## Finding the biaxial strain in the (0001) plane that gives Mo2SeS3 (P-3m1) a set minimum direct gap

The aim is to find the biaxial strain in the (0001) plane that gives Mo2SeS3 (P-3m1) a minimum direct gap of 1.521 eV, to within 0.020 eV. We run calculations with LDA in SIESTA 5.4.2 to find it. Only the following settings are possible for the runs: 0, +1, +2 and +3 %.

We begin with a run at 0 %. It gives 1.638 eV. The search started at one end of the range, and the result was too high. That leaves only the settings on one side. I chose +2 % for the next run. The result was 1.415 eV.

A linear estimate from the last two runs gives about +1.0 %. The closest setting we have is +1 %. The run there gives 1.521 eV. So the target of 1.521 eV is met within the tolerance. It took three runs.